Searching single layers for a crystal with a wanted ionisation energy

We search 13 single layers for one with an ionisation energy of 7.612 eV (to within 0.100 eV), calculating candidates one by one with HSE06 in VASP 6.6.1. Before the calculations, the structures were relaxed using PBEsol.

The table below lists the band gap for every candidate, taken from earlier calculations.

| candidate | band gap (eV) |
|---|---|
| Bi3SbTe4Se2 | 1.2 |
| ZnCl2 | 6.3 |
| CdNi2Cl6 | 4.3 |
| WMo2Se2S4 | 2.3 |
| MnNi2Cl6 | 3.7 |
| Zr8Te3SeS12 | 0.5 |
| CdSe | 1.2 |
| PbTiO3 | 4.1 |
| Ge4Te3S | 0.9 |
| NiBr2 | 3.3 |
| HfSn3Se8 | 0.6 |
| Bi2PICl2 | 1.9 |
| Zr2TiSnSe3S5 | 0.6 |

For single layers, earlier results suggest that the ionisation energy is mostly higher where the band gap is larger, and the search follows this trend.

Our first calculation, for WMo2Se2S4, yields 6.014 eV.

The value is too low, and CdNi2Cl6, having a larger band gap of 4.3 eV, is therefore examined. It gives 8.203 eV.

A straight line through the last two results puts the target at a band gap of about 3.8 eV. The closest remaining candidate is MnNi2Cl6 (3.7 eV), which gives 7.586 eV.

This is the crystal we were after, which completes the search.